## Selection of a crystal with a given band gap from crystals that contain oxygen

The question is which of 10 crystals that contain oxygen has a band gap of 3.38 eV, within 0.10 eV. The band gap is calculated for one candidate at a time with LDA in CP2K. Values of formation energy, known for each candidate from previous calculations, are summarised in the following table.

| candidate | formation energy (eV/atom) |
|---|---|
| Al2BBiO6 (C2) | −2.54 |
| TiFeO3 (R3c) | −2.52 |
| ScInSiSnO7 (P1) | −2.57 |
| MgCuO2 (P-6m2) | −1.72 |
| GaInCu2O4 (R-3m) | −1.36 |
| MgZnO2 (Pm) | −2.19 |
| MgO (zinc blende) | −2.69 |
| Sc2CdSnO6 (P-6m2) | −2.45 |
| AlInO3 (Cm) | −2.43 |
| Ga2CdO4 (spinel) | −1.88 |

The candidates were chosen with the help of a trend seen in earlier results for crystals that contain oxygen: where the formation energy is higher, the band gap is mostly smaller. The search is started with MgZnO2. Its band gap is found to be 1.80 eV. Since the value is too low, a lower formation energy is looked for. MgO (−2.69 eV/atom) is chosen and gives 3.33 eV. This crystal is therefore the one that was sought, and the search ends after two runs.